The maximum zone-centre vibration frequency of VCoSi (half-Heusler) as the share of Si replaced by Sn is varied

We sought the share of Si replaced by Sn at which the maximum zone-centre vibration frequency of VCoSi (half-Heusler) reaches 274.2 cm⁻¹, within 6.0 cm⁻¹. The maximum zone-centre vibration frequency was calculated with PBE in VASP 6.6.1. Only 0, 25, 50, 75 and 100 % are available as settings for the runs.

A first calculation at 50 % yields 347.5 cm⁻¹.

The value is too high, and one run does not show which way to go. A run at 0 % gives 397.6 cm⁻¹.

The value moved away from the target. The next run, at 100 % on the other side, gives 275.4 cm⁻¹.

The search stops here, since the result matches 274.2 cm⁻¹ within the tolerance.